The question considered here is the biaxial strain in the (001) plane at which Na5AuSO2 (P4/mmm) attains a minimum direct gap of 2.153 eV, with a tolerance of 0.005 eV. Calculations with PBE+D3, carried out in CP2K, are used to answer it. All calculations used structures that had previously been relaxed with PBE. Calculations are available only at -2.4, -1.6, -0.8 and 0 %.

A first calculation at 0 % yields 2.118 eV.

A value that is too low at the very edge of the range leaves only one direction open. Accordingly, -0.8 % is tried next, with a result of 2.153 eV. The result meets the target of 2.153 eV within the tolerance, so the search stops after two runs.